The question to be answered is which of 16 crystals of three elements has an elastic constant C44 of 27 GPa, within 4 GPa. The elastic constant C44 is calculated for one candidate at a time with PET-OMAD-S in UPET.

Earlier calculations provide the mean nearest-neighbour distance for every candidate, as given in the following table.

```
candidate  structure  mean nearest-neighbour distance (Å)
CuAsN2         I-42d                               1.8994
Li6MgZn       P4/mmm                               2.8100
MgCd2Te3       I-4m2                               2.7995
Mg2CdS3        I-4m2                               2.4587
YB2C2         P4/mbm                               1.7470
Cs5NaSe3       P-62m                               3.2244
GePb5C4          R3m                               2.3320
TaNbMo2      Heusler                               2.7669
NbCu3S4        I-42m                               2.2652
InAuPd2        P-3m1                               2.7392
BaCd2As2       P-3m1                               2.8401
HfTa3C4        Pm-3m                               2.2375
Ta3MoN4        P-6m2                               2.2018
GaBP2            R3m                               2.0653
Rb2SeBr6       Fm-3m                               2.8218
Mg3ZnSe4        P3m1                               2.5176
```

Earlier results for crystals of three elements show a tendency for a larger mean nearest-neighbour distance to go with a lower elastic constant C44, and this tendency guides the search.

1. The first candidate is HfTa3C4, and its elastic constant C44 is found to be 117 GPa.
2. The value lies above the target. A candidate with a larger mean nearest-neighbour distance is therefore needed, and BaCd2As2, with 2.8401 Å, is calculated, giving 24 GPa.

The crystal sought has thus been found, after two runs.